Calculations with PBEsol in VASP 6.6.1 are used to find the thickness of a film with (111) faces at which the band gap of Mg2Si (antifluorite) comes to 0.753 eV, within 0.020 eV. Runs are possible at 3.7, 7.3, 11 and 14.6 Å and at no other settings.

A first run was made at 7.3 Å, giving 0.662 eV. A second run at 11 Å was needed, because the value was too low and one run alone gives no direction. It yielded 0.475 eV.

Since the last step moved away from the target, a run on the other side, at 3.7 Å, was made and gave 0.756 eV. The result lies within the tolerance of the target, and no further runs are made. In total, three runs were required.